To find which of 9 films that contain gallium reaches an ionisation energy of 5.6 eV (within 0.1 eV), I ran PBE in VASP on one candidate after another. I collected the band gap of the candidates from earlier calculations in this table:

| candidate | crystal structure | film | band gap (eV) |
|---|---|---|---|
| Al4GaP5(11-20) | R3m | 3.9 Å | 2.197 |
| Na2LiGaAs2(110) | Cmce | 4.6 Å | 0.799 |
| AlGa3As2P2(010) | Cm | 8.0 Å | 1.207 |
| Ga2Se3(010) | Cc | 12.0 Å | 1.280 |
| GaAlN2(100) | Pca2_1 | 11.0 Å | 2.054 |
| Al2GaInP4(010) | Cm | 4.0 Å | 2.087 |
| GaIn2N3(100) | Cmc2_1 | 15.6 Å | 0.417 |
| AlGa2InAs4(11-20) | R3m | 10.3 Å | 0.857 |
| Al3GaAs3P(010) | Cm | 6.0 Å | 0.377 |

Earlier results for films that contain gallium suggest that the ionisation energy is mostly higher when the band gap is larger. That guided my choice.

First I calculated Al4GaP5(11-20) and got 5.9 eV.

This is too high, so a crystal with a smaller band gap is next: GaAlN2(100), with 2.054 eV. It gives 5.6 eV.

This crystal is the one I was searching for.